The question is which of 10 films with (001) faces has an ionisation energy of 8.4 eV, within 0.1 eV. The ionisation energy is calculated with HSE06@PBE in GPAW, one candidate at a time. Before these calculations, each structure was relaxed with PBEsol. Values of the band gap from earlier calculations are available for all candidates and are shown below.

| candidate | crystal structure | film | band gap (eV) |
|---|---|---|---|
| PbS(001) | rock salt | 8.9 Å | 1.4 |
| Ir2SbAsS2(001) | P2_1 | 11.8 Å | 1.0 |
| Na3PS3O(001) | – | 14 Å, O at the surface | 3.3 |
| KF(001) | rock salt | 5.3 Å | 7.1 |
| NaF(001) | rock salt | 13.9 Å | 7.8 |
| Mg2PbSe3(001) | – | 9 Å, Mg at the surface | 0.9 |
| ZrO2(001) | P2_1/c | 5.2 Å | 5.9 |
| MgGeO3(001) | C2/c | 7.6 Å | 3.7 |
| NbAlO4(001) | C2/m | 6.2 Å | 5.7 |
| SnO2(001) | P4_2/mnm | 4.8 Å | 2.1 |

Earlier results for films with (001) faces point to a tendency for the ionisation energy to be higher when the band gap is larger, and the search makes use of this.

Starting with Mg2PbSe3(001), the calculation gives 5.3 eV.

As the result is too low, the search moves to a larger band gap and takes ZrO2(001) (5.9 eV), which comes out at 8.3 eV.

The answer is therefore ZrO2(001), with 8.3 eV, found in two runs.